Screening crystals that contain fluorine for a target density

The question was which of 11 crystals that contain fluorine had a density of 1.81 g/cm³, within 0.10 g/cm³. The density was calculated with PBE in the unnamed code, one candidate at a time. The values of the mean atomic mass, known in advance for each candidate, are collected below.

```
candidate         mean atomic mass (u)
Y2Si2F (P6/mmm)                  50.60
KCdCO3F (P-6m2)                  32.93
Y3F2 (P-3m1)                     60.94
ScBF6 (Pm-3m)                    21.22
InF (wurtzite)                   66.91
Al2Cl2F (R-3m)                   28.77
Y3TaF2 (P-62m)                   80.94
Y2HfF (I4/mmm)                   93.83
Cs3LaF2 (P6/mmm)                 95.94
Ge2F3 (R-3m)                     40.45
ZrInF3 (P4mm)                    52.61
```

In choosing among the candidates, use was made of earlier results for crystals that contain fluorine: those with a higher mean atomic mass had mostly shown a higher density.

The first crystal calculated was Ge2F3. Its density came out at 4.01 g/cm³. The result exceeded the target, and a candidate with a lower mean atomic mass was chosen, ScBF6 at 21.22 u. This gave 1.82 g/cm³. The calculation for ScBF6 gave 1.82 g/cm³, which met the target. In all, two runs had been made.